# Crystals of two elements: which one has the wanted density

The target is a density of 4.9 g/cm³, with a tolerance of 0.4 g/cm³. There are 14 crystals of two elements to choose from. Each density comes from a PBEsol calculation in the unnamed code.

The mean atomic masses of all candidates are known in advance. They are shown below.

```
candidate    structure  mean atomic mass (u)
Y2O3              Pbcn                  45.2
NiCu          I4_1/amd                  61.1
ScIr2      cubic Laves                 143.1
In2O3             Pbcn                  55.5
NbW3            P4/mmm                 161.1
Ge3Sn             C2/m                  84.1
Co3Ir            P-6m2                  92.3
ErAu              Cmcm                 182.1
Tl2Au           I4/mcm                 201.9
NiRu            P4/nmm                  79.9
TaMo            P4/mmm                 138.4
NaF          rock salt                  21.0
Cu3Ag       Cu3Au type                  74.6
InAg              P3m1                 111.3
```

Candidates are chosen with one trend in mind. In earlier results for crystals of two elements, those with a higher mean atomic mass mostly show a higher density.

The first crystal tried is ErAu, with a density of 13.0 g/cm³. The value is too high. The next crystal, Cu3Ag, has a lower mean atomic mass of 74.6 u. The result is 9.7 g/cm³. The last result is too high. A lower mean atomic mass should help, so Y2O3 (45.2 u) is calculated. It gives 5.4 g/cm³. The value exceeds the target. The search moves to a lower mean atomic mass. NaF has 21.0 u and gives 2.8 g/cm³. Result: none found. The mean atomic mass sought lies between 21.0 u and 45.2 u, judging by the search rule and the data gathered. Every candidate inside that window has already been tried. The best result belongs to Y2O3, at 5.4 g/cm³.